TiAlBi2O6 (R-3): the biaxial strain in the (0001) plane that gives the wanted mean nearest-neighbour distance

For TiAlBi2O6 (R-3), the biaxial strain in the (0001) plane giving a mean nearest-neighbour distance of 2.0567 Å (within 0.0020 Å) is determined by a series of PET-OMat-S runs in UPET. Calculations are available for -1.2, 0, +1.2 and +2.4 % only.

The first calculation, at 0 %, results in 2.0451 Å. It is known that stretching a crystal usually moves its atoms apart. As the current value is too low, +2.4 % is run next and gives 2.0678 Å. The target is estimated at about +1.2 % by a straight line through the last two points. A run at +1.2 %, the nearest available setting, gives 2.0579 Å. With this, the tolerance is satisfied. In total, three runs were made.